The goal is a bulk modulus of 133.45 GPa, with a tolerance of 6.00 GPa. We go through 8 crystals of space group P-3m1 one at a time and calculate the bulk modulus with MACE-MPA-0 in MACE.

The table below collects the volume per atom of the candidates from earlier calculations.

```
candidate   volume per atom (Å³)
HfTi2C3                     11.0
Ba3ZrNb2O9                  14.7
NbMo2N3                     10.3
SiGe                        21.8
Ni2SnBi                     18.7
Co2RuSi6                    13.7
GaIn3Cu4O8                  13.6
LuIn2BiO6                   14.8
```

Earlier results for crystals of space group P-3m1 show that those with a larger volume per atom mostly have a lower bulk modulus. This guides the choice of the next candidate.

A calculation on Ni2SnBi opens the search and returns 90.88 GPa. Since the value is too low, the next choice is Ba3ZrNb2O9, with a smaller volume per atom of 14.7 Å³. The calculation returns 150.45 GPa. From a straight line through the two latest points, the target lies at a volume per atom of about 15.8 Å³. Among the rest, LuIn2BiO6 with 14.8 Å³ is closest. It returns 141.95 GPa. The search closes without a result after three runs. To reach 133.45 GPa, the crystal needs volume per atom between 14.8 Å³ and 18.7 Å³, according to the results so far and the search rule. The untried candidates all fall outside that range. Of the computed crystals, LuIn2BiO6 gives the closest value, 141.95 GPa.